Calculations with PBEsol in VASP 6.6.1 are used to determine the pressure at which Li2TaNbO6 (R3) reaches a band gap of 3.57 eV, allowing a deviation of 0.01 eV. Calculations are available only at 0, 1.5, 3, 4.5 and 6 GPa, so the answer can be given only in terms of these settings.

At 0 GPa, the initial run produces 3.48 eV.

The opening run used a setting at the limit of the range, and its value turned out to be too low. This left only one side of the range open, so the search moved on to 1.5 GPa, where the value was 3.51 eV.

The last two runs, joined by a straight line, suggest that the target lies at about 4.5 GPa. The next run therefore uses 4.5 GPa, the nearest setting available, and gives 3.57 eV.

This falls within the tolerance around the target of 3.57 eV, so the search closes after three runs.